## Searching crystals of space group R3m for a chosen band gap

Which of 9 crystals of space group R3m has a band gap of 0.510 eV, within 0.030 eV? To answer this, we calculate the band gap with r2SCAN in VASP 6.6.1, one candidate at a time. The crystal structures were relaxed beforehand with PBEsol, a different method from the one used for these values.

Each candidate's mean atomic mass is known in advance. The values are as follows.

| candidate | mean atomic mass (u) |
|---|---|
| MgCuSe2 | 61.45 |
| Si7Ge | 33.65 |
| EuO | 83.98 |
| CeB3C3 | 29.80 |
| Zn3CdO4 | 46.57 |
| LiGaSe2 | 58.65 |
| CoPdSeO | 65.08 |
| ZrHfTa2Nb2V2C8 | 63.46 |
| TiSi6C7 | 21.46 |

The choice is guided by earlier results for crystals of space group R3m. In these, a higher mean atomic mass mostly comes with a smaller band gap.

Our first choice is CoPdSeO, and its band gap turns out to be 0.000 eV. Below the target: a lower mean atomic mass is needed, and Si7Ge, at 33.65 u, gives 0.730 eV. A linear estimate from the two most recent results suggests a mean atomic mass of roughly 43.12 u. The closest candidate left is Zn3CdO4, at 46.57 u, which yields 0.499 eV. This crystal therefore meets the target, and the search stops after three runs.